We seek the biaxial strain in the (0001) plane at which AlGaSbP (P3m1) has a volume per atom of 25.73 Å³, to within 0.06 Å³. The answer comes from PBE+D3(BJ) calculations run in VASP 6.6.1. Calculations are available only at 0, +1, +2 and +3 %.

The first setting tried is +2 %. It gives 25.31 Å³. So far the value is too low. The relevant fact is that stretching a crystal usually gives it more volume. Accordingly, +3 % is tried next. Its result is 25.71 Å³. This lies within the tolerance of the target, and the search ends.